The aim is an ionisation energy of 6.219 eV (within 0.050 eV) among 9 films with (100) faces. optB88-vdW calculations in SIESTA treat one candidate at a time. All structures had previously been relaxed at the r2SCAN level.

For each candidate, the band gap from earlier calculations is shown below.

```
candidate           crystal structure              film  band gap (eV)
Mg2Cd2HgTeSe4(100)                 C2             4.8 Å          1.397
Ge(100)                      P4_32_12  14.8 Å, H-capped          0.954
AlGa4As5(100)                    Imm2             4.0 Å          1.791
LaZnSbO(100)                   P4/nmm             8.4 Å          0.605
YClO(100)                      P4/nmm             7.7 Å          4.500
AlIn2As3(100)                   I-4m2             4.2 Å          1.693
Sr2TiSnO6(100)                 P4/mbm            11.3 Å          2.314
AlGa2Sb3(100)                    Imm2             4.3 Å          1.177
LiC(100)                         Immm             7.3 Å          3.481
```

The choice of candidates relies on a trend from earlier results for films with (100) faces: a larger band gap mostly goes with a higher ionisation energy.

Starting with YClO(100) yields 6.794 eV. A smaller band gap is needed, and Sr2TiSnO6(100) (2.314 eV) is calculated next, returning 6.187 eV. Matching the target of 6.219 eV, this crystal is the one sought, found after two runs.